## Screening yttrium-doped crystals for a target change in volume per atom

Target: a change in volume per atom of 1.64 %, within 0.10 %, among 9 yttrium-doped crystals. Candidates are calculated one at a time with MACE-MPA-0 in MACE 0.3.16. The table below lists the distance to the site's neighbours of every candidate, taken from earlier calculations.

\begin{tabular}{lrrr}
\hline
candidate & crystal structure & defect & mean distance to neighbours (Å) \\
\hline
CaCuO2 & P4/mmm & Y-doped, cell of 32 atoms & 2.44 \\
LaBi2 & Cmce & Y-doped, cell of 24 atoms & 3.41 \\
La4Bi3 & I-43d & Y-doped, cell of 28 atoms & 3.51 \\
LuScB2S6 & R-3 & Y-doped, cell of 40 atoms & 2.74 \\
ZrTiMoSi6 & P2 & Y-doped, cell of 36 atoms & 2.80 \\
Hf3Al2W3C4 & P3m1 & Y-doped, cell of 48 atoms & 2.38 \\
LuPO4 & I4\_1/amd & Y-doped, cell of 36 atoms & 2.35 \\
HfC & rock salt & Y-doped, cell of 32 atoms & 2.41 \\
NbN & WC type & Y-doped, cell of 36 atoms & 2.33 \\
\hline
\end{tabular}

The choice relies on earlier results for yttrium-doped crystals: where the distance to the site's neighbours is larger, the change in volume per atom is mostly smaller.

The search begins with Y-doped CaCuO2, which gives 0.45 %.

That is too low. Next comes a crystal with a smaller distance to the site's neighbours: Y-doped NbN, at 2.33 Å. It gives 1.59 %.

This crystal satisfies the search for 1.64 %. Total: two runs.